Searching films with (010) faces for a given band gap

We have 11 films with (010) faces, and we want the one whose band gap comes to 3.050 eV, give or take 0.100 eV. Each candidate gets its own r2SCAN+rVV10 calculation in the unnamed plane-wave code. We start from what earlier calculations tell us about the mean nearest-neighbour distance of each candidate:

| candidate | crystal structure | film | mean nearest-neighbour distance (Å) |
|---|---|---|---|
| Pb3SeS2(010) | Immm | 12.0 Å | 2.763 |
| Pt2SiGe(010) | P2_1/m | 7.3 Å | 2.392 |
| SrW2O6(010) | C2/m | 8.8 Å | 1.915 |
| Mg2ZnHgO4(010) | Amm2 | 15.9 Å | 1.968 |
| AlGa3PN3(010) | Cm | 5.0 Å | 1.924 |
| VCoCu(010) | Imm2 | 7.0 Å | 2.407 |
| Ni2PtIrSi4(010) | – | 12 Å, Pt at the surface | 2.316 |
| InMoO4(010) | Cmmm | 10.2 Å | 1.984 |
| CoNi2IrSi4(010) | – | 12 Å, Co at the surface | 2.276 |
| MgZnO2(010) | Pmc2_1 | 5.6 Å | 1.886 |
| NbAlO4(010) | Pbcn | 16.9 Å | 1.845 |

Among films with (010) faces, earlier results show that a larger mean nearest-neighbour distance mostly comes with a smaller band gap. This guides which candidate we try next.

First up is Mg2ZnHgO4(010), with a band gap of 0.730 eV.

With the value below the target, NbAlO4(010) is tried next for its smaller mean nearest-neighbour distance of 1.845 Å. The result is 3.120 eV.

This result is close enough to 3.050 eV, which makes it the crystal we were after.